Tuning the strain normal to the plane of Au2Pb (cubic Laves) by biaxial strain in the (001) plane

At which biaxial strain in the (001) plane does Au2Pb (cubic Laves) have a strain normal to the plane of −1.23 %? Tolerance 0.30 %. Runs use PBEsol in GPAW. The available settings are -2, -1, +1 and +2 %. Nothing in between can be run.

Initial setting +2 %. Got −2.78 %.
So far the value is too low. We know that a crystal that is stretched in a plane usually gets thinner across it. That points to +1 %, which gives −1.19 %.
This is within the tolerance of the target. The search ends.
For exactly −1.23 %, interpolation gives about +1.03 %.